Finding the share of In replaced by Al that gives In3Ni2 (P-3m1) a target mean nearest-neighbour distance

Here we search for the share of In replaced by Al that brings the mean nearest-neighbour distance of In3Ni2 (P-3m1) to 2.445 Å within 0.007 Å, using PBE in the unnamed code. Our choice is restricted to 0, 22.2, 55.6, 77.8 and 100 %, because these are the only settings at which a run can be done.

The starting run at 77.8 % comes out at 2.462 Å.

Too high. With only one point we do not yet know which way to move, so we run at 100 % and get 2.445 Å. Since this lies within the tolerance, we stop here.